## Adjustment of biaxial strain in the (010) plane to reach a target minimum direct gap in ZnAl6SiN8 (Pm)

The question considered here is the biaxial strain in the (010) plane at which ZnAl6SiN8 (Pm) attains a minimum direct gap of 4.02 eV, with a tolerance of 0.02 eV. Calculations with PBE+D3, carried out in SIESTA, are used to answer it. The underlying structures are those obtained from an earlier relaxation with PBE. Calculations are available only at -1.5, -0.75, 0, +0.75 and +1.5 %.

The first run, at 0 %, gives 3.90 eV.

Since the result falls short of the target and the direction of the dependence is not yet known, a further run follows at +0.75 %. The result there is 3.80 eV.

On a linear estimate from the last two points, the target would be met at about -0.90 %. A run at -0.75 %, the nearest setting available, gives 3.96 eV.

The last two results, joined by a straight line, point to about -1.31 %. The nearest available setting is used, at -1.5 %, and gives 4.01 eV.

This lies within the tolerance, and no further runs are required.